### Finding the share of P replaced by Sb that gives InP (zinc blende) the volume per atom I want

Which share of P replaced by Sb brings the volume per atom of InP (zinc blende) to 27.558 Å³, within 0.500 Å³, can be answered with SCAN calculations in VASP, and that is what was done here. Only 0, 25, 50, 75 and 100 % are available as settings for the runs.

The search begins at 50 %, which gives 29.920 Å³. The value is above the target. With only one run there is no way to know which direction helps, so a second calculation at 0 % follows and yields 25.418 Å³. A straight line through the last two runs reaches the target at about 24 %. The nearest available setting is 25 %, which gives 27.633 Å³. The result is within the tolerance, which ends the search after three runs.